Calculations with rigid-ion Morse in LAMMPS 22 Jul 2025 were used to find the share of Sn replaced by Ti that brings the lattice parameter a of SnO2 (rutile) to 4.76 Å within 0.01 Å. Within this data set, the setting takes the values 0, 25, 50, 75 and 100 % only.

A first run was made at 100 %. It gives 4.57 Å. An end setting was used first and its value is too low. Only one side is left to search, and 50 % comes next, with 4.67 Å. A straight line through the last two runs reaches the target at about 5 %. The nearest available setting is 0 %, which gives 4.76 Å. This value lies within the tolerance of the target, and the search stops here.